## Crystals that contain tin screened by minimum direct gap

Task: among 14 crystals that contain tin, find one with a minimum direct gap of 2.20 eV (tolerance 0.20 eV). Method: HSE06@PBE, in GPAW, one candidate per run. Before these calculations, the structures had been relaxed with r2SCAN. The mean atomic mass of each candidate is already known:

```
candidate	mean atomic mass (u)
Cd4SiSnO8 (F-43m)	51.74
Si7SnC8 (P3m1)	25.71
Sr2SnS4 (Ama2)	60.31
Si3SnO8 (C2/m)	27.58
Si5Ge6Sn (Pm)	57.91
SnO2 (P6_3/mmc)	50.24
Mg4SiSnO8 (P3m1)	26.57
MgSnO2 (P2_1/m)	43.75
Zn2CdSnTe2Se2 (Cmm2)	96.88
Si2Ge3Sn (Cc)	65.46
ZnSnO2 (Pmmn)	54.02
SiSn2PbO8 (P2)	50.06
Si3SnO8 (Fmm2)	27.58
SnO2 (I4/mmm)	50.24
```

In earlier results for crystals that contain tin, the minimum direct gap is mostly smaller where the mean atomic mass is higher. This is used to select among the candidates. The first candidate is Si2Ge3Sn. Its minimum direct gap: 1.11 eV. Too low, so a crystal with a lower mean atomic mass is next: SnO2 (P6_3/mmc), with mean atomic mass 50.24 u. It gives 3.52 eV. A straight line through the last two results puts the target at a mean atomic mass of about 58.58 u. Nearest among those left: Si5Ge6Sn (57.91 u), which gives 0.85 eV. The linear estimate for the mean atomic mass is about 54.03 u, and of the remaining candidates ZnSnO2 comes nearest, with 54.02 u. It gives 2.13 eV. The result matches the target 2.20 eV, so this is the crystal looked for. The search stops after four runs.